The aim is to find, among 15 films with (0001) faces, a crystal with an ionisation energy of 5.730 eV within 0.200 eV. Candidates are calculated one after another with r2SCAN in VASP 6.6.1. The crystal structures had been relaxed with PBEsol before these calculations.

For each candidate, the band gap is already available from earlier calculations.

| candidate | crystal structure | film | band gap (eV) |
|---|---|---|---|
| La2O3(0001) | P-3m1 | 12.1 Å | 4.48 |
| Gd2O3(0001) | P-3m1 | 17.5 Å | 4.26 |
| Bi2O3(0001) | R-3c | 4.6 Å | 2.23 |
| GeO2(0001) | P3_221 | 5.7 Å | 2.60 |
| Ge3N4(0001) | – | 8 Å, N at the surface | 1.11 |
| SnO2(0001) | P3_121 | 6.3 Å | 1.85 |
| Lu2O3(0001) | P-3m1 | 5.6 Å | 4.43 |
| Ge15As2N18(0001) | – | 8 Å, As at the surface | 1.24 |
| Al2S3(0001) | R-3c | 5.4 Å | 2.39 |
| MgGeO3(0001) | R-3 | 13.8 Å | 4.53 |
| Ba3GaN3(0001) | – | 8 Å, Ga at the surface | 0.87 |
| Ba9Al2GaN9(0001) | – | 8 Å, Al at the surface | 0.91 |
| Rh2O3(0001) | R-3c | 6.9 Å | 0.54 |
| Y2O3(0001) | P-3m1 | 5.8 Å | 4.59 |
| CaPb2Sb2(0001) | – | 8 Å, Pb at the surface | 0.16 |

For films with (0001) faces, earlier results suggest that the band gap and the ionisation energy tend to rise together. Candidates with a larger band gap are therefore expected to have a higher ionisation energy.

For Ba9Al2GaN9(0001), the first candidate, the calculated ionisation energy is 2.925 eV. To bring the value up, the search moves to a larger band gap. With 4.26 eV, Gd2O3(0001) is chosen, and it gives 6.145 eV. To bring the value down, the search moves to a smaller band gap. With 2.60 eV, GeO2(0001) is chosen, and it gives 8.518 eV. For GeO2(0001), the result moved away from the target. This shows that the band gap is not the whole story. The search goes on from here. Since the value is too high, we turn to Ge15As2N18(0001), with a smaller band gap of 1.24 eV. The result is 5.827 eV. That matches the target of 5.730 eV, so this is the crystal that was sought.